## The substitution energy of aluminium-doped crystals: locating a crystal with a wanted value

Here it is shown how one of 14 aluminium-doped crystals can be found with a substitution energy within 0.200 eV of 2.694 eV. Each calculation is made with PBE in VASP and covers a single candidate. From earlier calculations, the change in volume per atom is already available for every candidate. These values are shown below.

```
candidate   crystal structure                      defect  change in volume (%)
CaZn2Sb2                P-3m1  Al-doped, cell of 30 atoms                  0.42
Mg5ZnO6                  P2/m  Al-doped, cell of 48 atoms                  0.72
NbC               zinc blende  Al-doped, cell of 32 atoms                 -0.70
Mg2Zn2TeS3               Amm2  Al-doped, cell of 32 atoms                  1.03
In4AsP3                   R3m  Al-doped, cell of 32 atoms                 -1.50
TiTaSi4                  Amm2  Al-doped, cell of 30 atoms                  0.21
HfSiSn2O8                C2/m  Al-doped, cell of 36 atoms                 -2.21
ZnHgTeS                   R3m  Al-doped, cell of 28 atoms                 -0.60
CaCdF4                   R-3m  Al-doped, cell of 24 atoms                  2.69
VN                  NiAs type  Al-doped, cell of 36 atoms                  0.38
MoSi2C3                  P3m1  Al-doped, cell of 48 atoms                  0.59
TiSi                     Pnma  Al-doped, cell of 32 atoms                  0.82
MgZn3O4                  P3m1  Al-doped, cell of 32 atoms                 -0.18
MgZn2O3                  Imm2  Al-doped, cell of 30 atoms                 -0.14
```

For aluminium-doped crystals, the change in volume per atom and the substitution energy have mostly risen together in earlier results: a larger change in volume per atom went with a higher substitution energy. The next candidate is chosen on this basis.

1. The calculation is first made for Al-doped Mg2Zn2TeS3, giving 0.776 eV.
2. A larger change in volume per atom should bring the value up, so Al-doped CaCdF4 is chosen, with 2.69 %. Its result is 2.678 eV.

This result lies within the tolerance, and the search among the crystals is stopped here after two runs.